PET-MAD-S 1.6 calculations in UPET locate the strain along [110] under uniaxial stress that gives Cs2PtCl6 (Fm-3m) a volume per atom of 30.81 Å³, within 0.02 Å³. The available runs cover -0.8, 0, +0.8 and +1.6 % and no settings in between.

The search begins at 0 %, which gives 30.68 Å³.

The current result is too low, and stretching a crystal usually gives it more volume. The search therefore tries +1.6 % next and obtains 30.95 Å³.

The linear estimate from the last two runs puts the target near +0.77 %. We run the closest setting, +0.8 %, and get 30.82 Å³.

That meets the target of 30.81 Å³ within the tolerance, and the search stops.